I looked for the biaxial strain in its plane that brings the mean nearest-neighbour distance of PtSnTe4 (single layer) to 2.744 Å, within 0.002 Å, using PBEsol in GPAW and trying one setting after another. I should add that I can only run the calculations at 0, +1.2, +2.4 and +3.6 % and at nothing in between.

The first setting was 0 %, with a result of 2.719 Å.

The value so far was too low, and since stretching a crystal usually moves its atoms apart, the next setting had to lie on the side that corrects this. I chose +1.2 %, which gave 2.728 Å.

A straight line through the last two runs reaches the target at about +3.3 %, and the nearest setting available is +3.6 %, which gave 2.748 Å.

I then tried +2.4 %, between +1.2 % and +3.6 %, since the target lies between the results at those two settings. The result was 2.738 Å.

No setting reached the target in the end. +2.4 % and +3.6 % are neighbours among the available settings, and 2.744 Å lies between their results, yet neither result falls within the tolerance. The closer of the two is +3.6 %, with 2.748 Å, and a straight line between them reaches the target at about +3.1 %.

For reference, the table below lists every run from above in the order it was done.

| strain (%) | mean nearest-neighbour distance (Å) |
|---|---|
| 0 | 2.719 |
| 1.2 | 2.728 |
| 3.6 | 2.748 |
| 2.4 | 2.738 |